A target maximum zone-centre phonon frequency without LO shift among crystals of two elements

Target: a maximum zone-centre phonon frequency without LO shift of 380 cm⁻¹, within 20 cm⁻¹, among 16 crystals of two elements. Candidates are computed in turn with SevenNet-0 in SevenNet. Earlier calculations already provide the mean nearest-neighbour distances of the candidates, shown here:

| candidate | structure | mean nearest-neighbour distance (Å) |
|---|---|---|
| Ti2N | CdI2 type | 2.0833 |
| GdS | rock salt | 2.8020 |
| CuPt | R-3m | 2.6690 |
| TiZn | CsCl type | 2.7241 |
| TaMo | CsCl type | 2.8018 |
| SiGe5 | Imm2 | 2.4438 |
| Si2Ge | P-3m1 | 2.3797 |
| Ge3As4 | Fd-3m | 2.5733 |
| HfO2 | fluorite | 2.1975 |
| BiSb | R3m | 3.0411 |
| SiGe3 | R3m | 2.4371 |
| NbW3 | P2/m | 2.7439 |
| FePt3 | Cu3Au type | 2.7448 |
| NbMo3 | P4/mmm | 2.7744 |
| LaIn | CsCl type | 3.4290 |
| InSb | R-3m | 3.0672 |

For crystals of two elements, earlier results suggest that the maximum zone-centre phonon frequency without LO shift is mostly lower where the mean nearest-neighbour distance is larger, so the choice follows the mean nearest-neighbour distance.

The first candidate, CuPt, gives 241 cm⁻¹.

Since the result falls short of the target, the next candidate is chosen with a smaller mean nearest-neighbour distance. This is SiGe3, with a mean nearest-neighbour distance of 2.4371 Å, and its calculation yields 317 cm⁻¹.

The linear estimate from the last two results is a mean nearest-neighbour distance of about 2.2449 Å. The closest remaining candidate is HfO2, at 2.1975 Å: 585 cm⁻¹.

Linear estimate: a mean nearest-neighbour distance of about 2.3808 Å. Nearest remaining candidate Si2Ge (2.3797 Å), result 393 cm⁻¹.

With this result the search has found its crystal, after four runs.